### Finding the biaxial strain in the (001) plane at which CaZrMn2Co2 (Imm2) reaches a target volume per atom

The goal is a volume per atom of 14.490 Å³ for CaZrMn2Co2 (Imm2), within 0.020 Å³, by adjusting the biaxial strain in the (001) plane. The runs below were done with PBEsol in Quantum ESPRESSO. Only the following settings can be run: -1, 0, +1 and +2 %.

The first run, at -1 %, gives 14.234 Å³. So far the result is too low, and because stretching a crystal usually gives it more volume, the search moves to +1 %. That run gives 14.489 Å³. That is within tolerance of the target, so the search stops here.